For MgZn2O3 (Cmc2_1), we search for the biaxial strain in the (001) plane that gives a strain normal to the plane of 1.5 %, with a tolerance of 0.3 %. The calculations use PET-MAD-S 1.6 in UPET. Calculations are limited to this set: -3, -1.5, +1.5 and +3 %.

At -3 %, our first calculation gives 2.9 %.

It helps to remember that a crystal that is stretched in a plane usually gets thinner across it. Our value is too high, so -1.5 % is the next setting on the right side, and it gives 1.5 %. That is close enough to 1.5 %, and the search ends after two runs.